**What share of Ag replaced by Pd gives Ag (fcc) the entropy at 298 K we are after**

We set out to find which share of Ag replaced by Pd gives Ag (fcc) an entropy at 298 K of 40.5 J/(K·mol of atoms), within 0.3 J/(K·mol of atoms), by calculating with PET-OMAD-S in UPET 0.3.1. Any answer has to come from a short list, since runs are available at 0, 25, 50, 75 and 100 % and nowhere in between.

At 50 %, the starting point, the result is 37.5 J/(K·mol of atoms). The result lies below the target. To learn which way to move, we need a second point, so the next run is at 25 %. It comes out at 39.1 J/(K·mol of atoms).

Drawing a straight line through the two most recent results puts the target near 3 %. We run at 0 %, the closest setting on offer, and get 40.6 J/(K·mol of atoms). That is within the tolerance, so the search stops here.

Here, for completeness, are all the calculations in the order they were done.

| share replaced (%) | entropy at 298 K (J/(K·mol of atoms)) |
|---|---|
| 50 | 37.5 |
| 25 | 39.1 |
| 0 | 40.6 |